## Finding the biaxial strain in the (010) plane that gives Ga3In2As3P2 (Cm) the wanted minimum direct gap

For Ga3In2As3P2 (Cm), I searched for the biaxial strain in the (010) plane that gives a minimum direct gap of 0.380 eV, within 0.020 eV. The runs used PBE in SIESTA. Before these calculations, the structures were relaxed with PBEsol. I can only run it at 0, +0.5, +1 and +1.5 %.

I started at 0 %. That gives 0.597 eV. My first run sat at the very end of the available settings. Its value came out too high. So the search can only move in one direction. I ran +0.5 % next. The result is 0.508 eV. The linear estimate from the last two runs is about +1.22 %. I used +1 %, the closest setting, and got 0.416 eV. The change went the right way but fell short. Going on to +1.5 % gives 0.322 eV. Between the neighbouring settings +1 % and +1.5 %, the result passes through 0.380 eV. Neither of them lands within the tolerance, though. +1 % comes closest, with 0.416 eV. If the result changed linearly between them, the target would sit at roughly +1.19 %.